### Finding the strain along [001] under uniaxial stress that gives TiO2 (Pbcn) a chosen minimum direct gap

Using LDA in CP2K, I searched for the strain along [001] under uniaxial stress at which TiO2 (Pbcn) has a minimum direct gap of 2.680 eV, with a tolerance of 0.004 eV. Because the available runs cover just -1, -0.5, 0, +0.5 and +1 %, the question can only be answered to the resolution of these settings.

A first run was made at 0 %, and the result is 2.650 eV. This is too low. One result is not enough to tell which way to move, so a second run was done at −1 %, and it gives 2.678 eV. As this falls within the tolerance, no further runs were needed.